**Candidates from antimony-doped crystals with a required substitution energy**

The question here is which of 10 antimony-doped crystals has a substitution energy of 4.014 eV, within 0.100 eV. The substitution energy is calculated one candidate at a time with r2SCAN in the unnamed plane-wave code. The following table lists the change in volume per atom of each candidate, taken from earlier calculations.

| candidate | crystal structure | defect | change in volume (%) |
|---|---|---|---|
| Cd5HgS6 | P3m1 | Sb-doped, cell of 36 atoms | 1.8 |
| TiTa2Si2 | P4/mbm | Sb-doped, cell of 30 atoms | 2.3 |
| Hf3N4 | I-43d | Sb-doped, cell of 28 atoms | 1.8 |
| HfSiC2 | P6_3mc | Sb-doped, +0.8% biaxial strain in the (0001) plane, cell of 32 atoms | 1.4 |
| Y2Al3SiSn | Cm | Sb-doped, cell of 28 atoms | 0.0 |
| Zn2CdHgS4 | P3m1 | Sb-doped, cell of 32 atoms | 3.4 |
| Nb4As3P | Cm | Sb-doped, cell of 48 atoms | 1.3 |
| WSiGe | I4mm | Sb-doped, cell of 27 atoms | 2.0 |
| ZnSiP2 | I-42d | Sb-doped, cell of 40 atoms | 2.1 |
| Cd5Hg2Te6Se | Imm2 | Sb-doped, cell of 28 atoms | -0.3 |

Since earlier results for antimony-doped crystals show that a larger change in volume per atom mostly goes with a higher substitution energy, the change in volume per atom serves as a guide in this search.

We start with Sb-doped Cd5Hg2Te6Se, which gives 1.573 eV.

The result lies below the target. We therefore move to a larger change in volume per atom and calculate Sb-doped HfSiC2 (1.4 %), which yields 2.513 eV.

This is too low, so a crystal with a larger change in volume per atom is next: Sb-doped ZnSiP2, whose change in volume per atom is 2.1 %. It gives 3.955 eV.

After three runs, Sb-doped ZnSiP2 gives 3.955 eV and satisfies the target of 4.014 eV.